Here the goal is a minimum direct gap of 2.4 eV for GaAlN2 (Pm), within 0.1 eV, and the setting to vary is biaxial strain in the (010) plane. All runs use PBEsol in Quantum ESPRESSO 7.5. Settings other than -2.4, -1.2, 0, +1.2 and +2.4 % could not be run, so only those values are covered.

The first run, at 0 %, gives 2.9 eV.

Since the value is too high and a single point gives no direction, I tried -2.4 % next, which gives 3.1 eV.

On the other side, at +1.2 %, the result is 2.7 eV.

Still short of the target after a step the right way, so the run goes on to +2.4 %. It gives 2.5 eV.

That is within tolerance of the target, so the search stops here.